We look for the strain along [001] under uniaxial stress that brings the band gap of Bi2SeO2 (I4/mmm) to 1.02 eV, within 0.01 eV, using G0W0@PBE calculations in VASP 6.6.1. Before these calculations, PBEsol relaxes the crystal structures. Each candidate setting must come from this list: -2.4, -1.6, -0.8 and 0 %.

The first run, at 0 %, gives 1.11 eV.

The search starts at an extreme setting, and the value there is too high. That leaves only one direction to go. Setting -0.8 % comes next and yields 1.08 eV.

A linear estimate from the last two results points to about -2.40 %. We run the closest setting, -2.4 %, and get 1.02 eV.

The value falls inside the tolerance around the target, which ends the search after three runs.

For reference, the table gathers all of these runs in the order they happened.

```
strain (%)  band gap (eV)
0                    1.11
-0.8                 1.08
-2.4                 1.02
```